Calculations with LDA in GPAW with local orbitals are used to find the number of layers at which the ionisation energy of WS2 (P6_3/mmc) comes to 5.934 eV, to within 0.030 eV. Prior to these calculations, the structures had been relaxed with rev-vdW-DF2. Calculations are available only at 1, 2, 3 and 5 layers.

Starting at 5 layers, the calculation gives 5.409 eV. A value that is too low at the very edge of the range leaves only one direction open. Accordingly, 3 layers is tried next, with a result of 5.473 eV. The direction of the last step was correct, but its size was not sufficient. A run further on, at 1 layer, yields 5.951 eV. The value is thus close enough to the target of 5.934 eV, and the search concludes.